## Effect of strain along [010] under uniaxial stress on the uniaxial stress of Hf2TiVO8 (Pmm2)

This section determines the strain along [010] under uniaxial stress at which Hf2TiVO8 (Pmm2) has a uniaxial stress of 2.931 GPa, within 0.400 GPa, using PET-OMat-S in UPET. For this search, the permitted settings are -1.6, -0.8, +0.8 and +1.6 % and no others.

The search begins at +1.6 %, which gives 3.982 GPa.

So far the value is too high. Since more stretching needs more tensile stress, the next setting lies on the side that corrects this, and -0.8 % gives -1.951 GPa.

According to a straight line through the last two runs, about +1.17 % should meet the target. The run at +0.8 %, the closest setting, gives 2.008 GPa.

No setting reaches the target. The results for the neighbouring settings +0.8 % and +1.6 % lie on either side of 2.931 GPa, but neither is within the tolerance. Closest is +0.8 %, at 2.008 GPa. A straight line between the two results crosses 2.931 GPa at about +1.17 %.